Which of 15 crystals that contain tungsten reaches a formation energy of −0.718 eV/atom, within 0.030 eV/atom? To answer this, the formation energy is computed with PET-MAD-S 1.6+D3(BJ) in UPET for one candidate at a time.

The table below gives the mean atomic mass of each candidate, which is available before the search begins.

```
candidate   structure  mean atomic mass (u)
W2TeS3          P-6m2                 98.58
WMoSe2S2        P-6m2                 83.64
W2SeS3             Cm                 90.47
WSeS              R3m                 98.29
W2TeSe3         P-6m2                122.03
Cu2WSe2S2        Cmm2                 76.14
WMoSe4           Pmmn                 99.28
WTeSe           P-6m2                130.14
WMo3S8           Pmm2                 60.68
W2Mo2TeSe7       P3m1                103.33
WMoS4            Pmma                 68.01
W2TeSe3          Imm2                122.03
WSeS             C2/m                 98.29
W2MoS6             Cm                 72.89
W2MoSi6          C222                 70.24
```

Among crystals that contain tungsten, earlier results show that those with a higher mean atomic mass mostly have a higher formation energy. This guides the choice of the next candidate.

The first candidate is WTeSe, whose formation energy comes out as −0.330 eV/atom. This is too high, so the next candidate should have a lower mean atomic mass. The choice is WSeS (C2/m), whose mean atomic mass is 98.29 u, and it gives −0.821 eV/atom. From the last two points, a linear estimate suggests a mean atomic mass of roughly 104.97 u. The candidate nearest to this is W2Mo2TeSe7, with 103.33 u, and its result is −0.624 eV/atom. A linear estimate based on the last two results points to a mean atomic mass of about 100.93 u, so WMoSe4, whose mean atomic mass of 99.28 u is nearest among those left, is calculated next. It gives −0.693 eV/atom. Since the result lies within the tolerance around the target of −0.718 eV/atom, this crystal is the one sought, and the search is complete.